We look for the number of layers that gives MoSe2 (P6_3/mmc) an ionisation energy of 5.43 eV, within 0.02 eV, using MS2 calculations in VASP. These calculations start from structures that had already been relaxed with PBE+D3(BJ). The available runs cover 1, 2, 3 and 4 layers and nothing in between.

The first run, at 3 layers, gives 5.16 eV. This falls short of the target, but with only one result the direction is unclear. A second run at 4 layers gives 5.13 eV. That step went the wrong way, so the next run lies on the other side, at 2 layers. It gives 5.25 eV. That step went the right way but not far enough, so the next run goes further, to 1 layer. It gives 5.44 eV. This lies close enough to the target to end the search.